**Searching crystals of space group R3 for a wanted volume per atom**

The task is to find, among 9 crystals of space group R3, a crystal with a volume per atom of 20.000 Å³ give or take 0.500 Å³. We work through the candidates one by one, using PBEsol in GPAW. For every candidate, the mean atomic mass is known in advance and listed below.

| candidate | mean atomic mass (u) |
|---|---|
| HfZn2SiO6 | 43.33 |
| MgTiBi2S6 | 68.25 |
| Lu2ScAlO6 | 51.79 |
| ScAlGa2O6 | 30.74 |
| FeNiBi2O6 | 62.85 |
| Al2SnPbO6 | 47.59 |
| Zn2SiSnO6 | 37.35 |
| Al2GaInS6 | 43.09 |
| MgTiSb2S6 | 50.81 |

Among crystals of space group R3, a higher mean atomic mass usually goes with a larger volume per atom, according to earlier results. This helps us decide which candidate to try next.

1. Starting with Al2SnPbO6, we find a volume per atom of 10.938 Å³.
2. That is too low, so next we take a crystal with a higher mean atomic mass: FeNiBi2O6, whose mean atomic mass is 62.85 u. It gives 11.361 Å³.
3. The result is below the target. We therefore move to a higher mean atomic mass and try MgTiBi2S6 (68.25 u), which gives 22.136 Å³.

So the search ends without a match. Going by the results so far and the rule that guided the search, the crystal we want should have a mean atomic mass between 62.85 u and 68.25 u, but none of the untried candidates falls in that range. The closest result was that of MgTiBi2S6, at 22.136 Å³.